Suppose we want a crystal with a transverse speed of sound of 1.73 km/s, give or take 0.10 km/s, among 15 crystals of space group I-4 that contain oxygen. We calculate the transverse speed of sound of the candidates one by one with PBEsol, using Quantum ESPRESSO 7.5.

The following table gives, for each candidate, the volume per atom found in earlier calculations.

| candidate | volume per atom (Å³) |
|---|---|
| BNO4 | 8.044 |
| BaMo2PbO8 | 15.551 |
| Ca2WMoO8 | 12.754 |
| CdSO4 | 17.726 |
| RbK2TaO8 | 15.385 |
| ZrHfGe2O8 | 10.337 |
| WMoPb2O8 | 14.714 |
| AlPO4 | 15.492 |
| BaW2PbO8 | 15.651 |
| ZrHfSiGeO8 | 10.034 |
| LiAlGeO4 | 12.207 |
| RbKTc2O8 | 17.661 |
| BPO4 | 10.654 |
| SnSiO4 | 17.738 |
| BeSO4 | 11.788 |

Our choice was guided by earlier results for crystals of space group I-4 that contain oxygen, which show that those with a larger volume per atom mostly have a lower transverse speed of sound. First we calculate CdSO4, which gives 1.05 km/s. The result is below the target. Following the rule of thumb, we turn to a smaller volume per atom and try BaW2PbO8 (15.651 Å³), which gives 1.77 km/s. This is the crystal we were looking for, so the search ends here after two runs.